The density of states near the Fermi level of crystals of space group Pmmm that contain silicon and the search for a target value

The aim is to find, among 13 crystals of space group Pmmm that contain silicon, a crystal whose density of states near the Fermi level is 0.59 states/eV per atom within 0.01 states/eV per atom. Each candidate is calculated in turn with r2SCAN in VASP 6.6.1. The mean atomic mass of each candidate is already known:

| candidate | mean atomic mass (u) |
|---|---|
| ZrNbSi2 | 60.1 |
| Ta2SiGe | 115.7 |
| ZrHf2TaSi4 | 92.7 |
| ZrTi2PdSi4 | 50.7 |
| Ti3VSi4 | 38.4 |
| TiTaSiGe | 82.4 |
| Ti3MoSi4 | 44.0 |
| V2SiGe | 50.6 |
| TaVSi2 | 72.0 |
| ZrTaSiGe | 93.2 |
| ZrTa3Si4 | 93.3 |
| ZrTi2NbSi4 | 49.0 |
| TiNbSi2 | 49.2 |

Among crystals of space group Pmmm that contain silicon, a higher mean atomic mass mostly goes with a lower density of states near the Fermi level, according to earlier results. The choice of candidate follows this.

First up is Ti3MoSi4, with a result of 0.55 states/eV per atom. The result is too low. Next is Ti3VSi4, whose mean atomic mass is lower at 38.4 u, and it gives 0.59 states/eV per atom. Its result matches the target of 0.59 states/eV per atom within the tolerance, and the search stops after two runs.